Screening crystals that contain scandium for a target longitudinal speed of sound

This search covers 15 crystals that contain scandium and targets a longitudinal speed of sound of 4.33 km/s within 0.20 km/s. The longitudinal speed of sound is calculated for each candidate in turn, with PBEsol in the unnamed code.

Earlier calculations give the volume per atom of each candidate, listed below.

| candidate | structure | volume per atom (Å³) |
|---|---|---|
| YScCO | P6_3mc | 15.0 |
| ScAlN2 | P3m1 | 12.2 |
| Sc3Al3Ga2Ru | P-62m | 17.3 |
| Y2Sc5InN8 | P4/mmm | 12.2 |
| Y3Sc2InP6 | P3m1 | 20.4 |
| ScCuTe2 | I-42d | 29.4 |
| ScAlO3 | cubic perovskite | 9.4 |
| La3ScN | Pm-3m | 26.3 |
| Sc5GaN6 | P-3m1 | 10.8 |
| Sc4AlN5 | Immm | 10.6 |
| ScAuSn | half-Heusler | 22.1 |
| Sc4GaInN6 | Pm | 11.1 |
| ScSe | NiAs type | 19.9 |
| Sc3AlO6 | R3 | 10.7 |
| YScIn2N4 | R-3m | 12.6 |

Earlier results for crystals that contain scandium show that those with a larger volume per atom mostly have a lower longitudinal speed of sound, which guides our choice among them.

1. ScCuTe2 comes first, and its longitudinal speed of sound is 3.44 km/s.
2. Since the value falls short, we try La3ScN, whose volume per atom is smaller at 26.3 Å³. It gives 4.22 km/s.

With this result the crystal meets the target of 4.33 km/s, and we stop after two runs.